Fe3Ni3Se8 (C2/m): adjusting biaxial strain in the (001) plane to obtain a required density

This brief records a search for the biaxial strain in the (001) plane that brings the density of Fe3Ni3Se8 (C2/m) to 8.041 g/cm³, to within 0.020 g/cm³, using LDA as implemented in the unnamed plane-wave code. Calculations are available only at the following settings: -4.5, -3, -1.5 and 0 %.

The first run, at 0 %, gives 7.620 g/cm³. At this stage the result is too low. It is known that stretching a crystal usually lowers its density. The search therefore moves to −3 %, where the value is 7.899 g/cm³. A straight line through the last two runs reaches the target at about −4.5 %. The nearest available setting, −4.5 %, gives 8.033 g/cm³. The target is thereby reached within the tolerance, which ends the search after a total of three runs.